Crystals of space group R3m that contain selenium screened for a target band gap

The aim is to identify, among 14 crystals of space group R3m that contain selenium, one with a band gap of 1.70 eV (within 0.07 eV), calculating candidates one after another with PBE in Quantum ESPRESSO. The formation energy of each candidate, known from earlier calculations, is listed in the following table.

```
candidate	formation energy (eV/atom)
Cd7Te5Se2	-0.4850
Mg5Se2S3	-1.3498
SnPb4SeS4	-0.5264
MgHgSe2	-0.7103
VCu3Se3S	-0.5233
MgZn4SeS4	-0.8776
Hg7Te5Se2	-0.1509
CuSbSe2	-0.0133
Cd5Hg3SeS7	-0.4510
Mg3ZnTe3Se	-0.8397
Zn7Te5Se2	-0.5066
Rb4MoSe3S	-0.8358
Zn2Pb3Se2S3	-0.4719
KNbSe3	-0.8008
```

Since, for crystals of space group R3m that contain selenium, a higher formation energy has mostly been found together with a smaller band gap, this trend served as a guide for the choice.

1. First in line is Cd5Hg3SeS7, yielding 0.00 eV.
2. Below target. Next is Mg5Se2S3, chosen for its lower formation energy (−1.3498 eV/atom), with the result 2.68 eV.
3. Joining the last two results by a straight line gives an estimated formation energy of about −1.0211 eV/atom, and MgZn4SeS4, with −0.8776 eV/atom, is the closest candidate left. Its result is 1.71 eV.

The search thus ends with this crystal, which meets the target within the tolerance.